Our aim is a maximum zone-centre phonon frequency without LO shift of 293.54 cm⁻¹ for WMoSe4 (P-6m2), within 0.80 cm⁻¹. The setting to vary is the biaxial strain in the (0001) plane, and each run is a GFN1-xTB calculation in tblite 0.8.0. Runs can be done at -1.2, 0, +1.2 and +2.4 %, but not at any setting in between or beyond.

We start at -1.2 % and get 309.62 cm⁻¹. The first run used the setting at one end of the range, and its value came out too high. That leaves only settings on one side, so the next run uses 0 %. It gives 304.82 cm⁻¹.

From a straight line through the two latest results, the target should be reached at about +2.8 %. Running at +2.4 %, the nearest option, gives 293.99 cm⁻¹. This result is close enough, so no further runs are needed.